**Determination of the pressure yielding a specified density for Hf3Ti2Nb2C7 (Imm2)**

The question is at which pressure the density of Hf3Ti2Nb2C7 (Imm2) comes to 10.1 g/cm³, within 0.1 g/cm³. It was answered by calculations with PET-MAD-S 1.6 using UPET. The settings available for the runs are limited to 0, 5, 10 and 20 GPa.

A first run was made at 0 GPa and gave 9.3 g/cm³.

Because pressure raises the density, a value that is too low indicates on which side the next setting should lie. Accordingly, 5 GPa was tried, with a result of 9.5 g/cm³.

A straight line through the last two runs reaches the target at about 20.0 GPa. The nearest available setting, 20 GPa, gave 10.0 g/cm³.

With this, the target was reached to within the tolerance after three runs in total.